For BaGe (Cmcm), we look for the strain along [001] under uniaxial stress at which the transverse strain comes to −0.46 % within 0.04 %. All runs use PBE and are done in SIESTA 5.4.2. Runs can be done at -2, -1, +1 and +2 %, but not at any setting in between or beyond.

The first run, at −2 %, gives 0.40 %. The value we have is too high, and we know that a crystal that is stretched in one direction usually shrinks across it. That points us to +1 %. This run gives −0.21 %. Drawing a straight line through the last two points puts the target near +2.2 %, so we run at +2 %, the closest setting available, and get −0.44 %. That meets the target of −0.46 %. The search is complete after three runs.